**A target band gap among crystals that contain indium**

Target: a band gap of 1.133 eV, within 0.050 eV, among 8 crystals that contain indium. Candidates are computed one by one using PBEsol in Quantum ESPRESSO. Relaxation of the structures was done earlier with PBE.

The mean atomic mass is already known for all candidates:

| candidate | structure | mean atomic mass (u) |
|---|---|---|
| Zr2InN3 | Immm | 56.5 |
| In3Pt2 | P-3m1 | 146.9 |
| GaInCdO4 | R3m | 51.6 |
| ScIn2N3 | Cc | 52.8 |
| In4As3N | P-43m | 87.3 |
| Al2GaInAsP3 | Ima2 | 50.8 |
| AlInO3 | R3c | 38.0 |
| InAg2Sb | Pmma | 113.1 |

Following earlier results for crystals that contain indium, in which a higher mean atomic mass mostly came with a smaller band gap, the choice is made accordingly. We start with In3Pt2, which gives 0.000 eV. Since the value is too low, we pick In4As3N with its lower mean atomic mass (87.3 u) and obtain 0.000 eV. Below the target, hence Al2GaInAsP3 next, whose mean atomic mass of 50.8 u is lower. Result: 1.143 eV. After three runs, Al2GaInAsP3 gives 1.143 eV and meets the target of 1.133 eV.